**Adjusting the pressure to set the mean nearest-neighbour distance of TlGe2AsN4 (I-4)**

Let us ask at what pressure the mean nearest-neighbour distance of TlGe2AsN4 (I-4) equals 1.9919 Å, allowing a tolerance of 0.0009 Å. The answer comes from calculations with PBEsol, made in GPAW. Calculations are available only at the following settings: 0, 2, 4 and 8 GPa.

Starting at 0 GPa, we find 2.0050 Å.

The value so far is too high. Since pressure usually brings the atoms closer together, the next setting lies on the side that corrects this, and it is 2 GPa. It gives 1.9974 Å.

The last two runs, joined by a straight line, point to roughly 3.4 GPa. At 4 GPa, the nearest available setting, the result is 1.9922 Å.

This is close enough to the target, and no further run is needed.